## Tuning the mean nearest-neighbour distance of ZnTe (zinc blende) by pressure

For ZnTe (zinc blende), the pressure is varied until the mean nearest-neighbour distance comes to 2.583 Å within 0.003 Å. Method: PBEsol, program: Quantum ESPRESSO 7.5. Calculations can be carried out at 0, 1.5, 3 and 4.5 GPa and at no other settings.

The first run is made at 4.5 GPa. Result: 2.564 Å.
Result so far: too low. It is known that pressure usually brings the atoms closer together. Accordingly, 3 GPa was run next and gave 2.583 Å.
This meets the target of 2.583 Å within the tolerance. No further runs were made.